This search looks for the strain along [001] under uniaxial stress that brings the volume per atom of AlGa3As2P2 (Pmm2) to 22.64 Å³ (tolerance 0.01 Å³). Calculations use GFN1-xTB in tblite 0.8.0. The available settings are limited to -1, 0, +1 and +2 %, and the answer must be sought among these.

Run 1 at 0 % gives 22.73 Å³. The value so far is too high. Since stretching a crystal usually gives it more volume, the next run uses −1 %, which gives 22.63 Å³. That matches 22.64 Å³ within the tolerance. Search finished. Between the runs, interpolation gives about −0.90 % for exactly 22.64 Å³.